Finding the biaxial strain in the (010) plane that gives Nb7MoN8 (Pmm2) a chosen mean nearest-neighbour distance

Calculations with PBE in VASP 6.6.1 are used to find out at which biaxial strain in the (010) plane the mean nearest-neighbour distance of Nb7MoN8 (Pmm2) equals 2.185 Å, within 0.001 Å. Only the following settings are available for runs: -1.6, -0.8, 0, +0.8 and +1.6 %.

A first calculation at 0 % yields 2.199 Å. At this stage the value is too high. Physics helps with the next step: stretching a crystal usually moves its atoms apart. We therefore choose −1.6 %, which gives 2.185 Å. The value falls within the tolerance, so no further runs are needed. In all, the search took two runs.